### FeNi (P4/mmm): finding the biaxial strain in the (001) plane that gives the wanted volume per atom

The task: find the biaxial strain in the (001) plane at which FeNi (P4/mmm) has a volume per atom of 11.69 Å³, within 0.03 Å³. We use MACE-MPA-0 in MACE for each run. Keep the available settings in mind. They are -2.4, -1.2, 0, +1.2 and +2.4 %, and nothing in between.

Our first setting is 0 %. It gives 11.38 Å³. The last value was too low. Since stretching a crystal usually gives it more volume, the right move is toward +1.2 %. The result there is 11.54 Å³. From the last two runs, a linear estimate puts the target at about +2.3 %. We take +2.4 %, the closest available. It gives 11.67 Å³. The search ends here, after three runs, since this result meets the target within the tolerance.